At what pressure does the heat capacity at 300 K of Na2O (antifluorite) reach 21.7 J/(K·mol of atoms), within 0.1 J/(K·mol of atoms)? To be settled by PBEsol calculations in VASP 6.6.1. The available settings are 0, 2.5, 5 and 7.5 GPa. No runs are possible between or beyond them.

Began at 0 GPa and got 23.1 J/(K·mol of atoms). An end setting was used first and its value is too high. Only one side is left to search, and 5 GPa comes next, with 22.1 J/(K·mol of atoms). The last two runs, joined by a straight line, meet the target at roughly 7.0 GPa. Using 7.5 GPa, the nearest available, gives 21.7 J/(K·mol of atoms). Inside the tolerance, so search finished. Total: three runs.